# Finding a crystal with a set Young's modulus among crystals that contain silver

Among 11 crystals that contain silver, which reaches a Young's modulus of 125.1 GPa to within 5.0 GPa? Unnamed-code calculations with PBEsol, one candidate at a time, will tell.

Earlier calculations give the following formation energies for the candidates.

| candidate | structure | formation energy (eV/atom) |
|---|---|---|
| KAgTe | P4/nmm | −0.59 |
| GaAgSiSe4 | I-4 | −0.42 |
| Al3Co2Ag | P4/mmm | −0.44 |
| AgBF4 | Cmcm | −2.27 |
| AgMo | Cmmm | 0.47 |
| ZrAlCuAg | P4mm | −0.21 |
| SrCd2Ag | P4/mmm | −0.16 |
| Zn2AlAgSe2S2 | Fmm2 | −0.69 |
| Al3CuAg | P3m1 | −0.07 |
| GaCd2AgSe2S2 | Fmm2 | −0.53 |
| AlAg | R-3m | −0.08 |

In earlier results for crystals that contain silver, formation energies and Young's moduli mostly rise together: a higher formation energy, a higher Young's modulus. The selection follows this trend.

First run: KAgTe, giving 31.1 GPa. Since that is too low, AgMo, with a higher formation energy of 0.47 eV/atom, is next. Result: 153.3 GPa. From the last two results, a linear estimate puts the target near a formation energy of 0.23 eV/atom. The next candidate is therefore Al3CuAg, with −0.07 eV/atom. It gives 80.6 GPa. The search for the target of 125.1 GPa ends without a result. Based on the results and the guiding rule, the formation energy should be between −0.07 eV/atom and 0.47 eV/atom. None of the untried candidates has a value there. The best result was 153.3 GPa, for AgMo.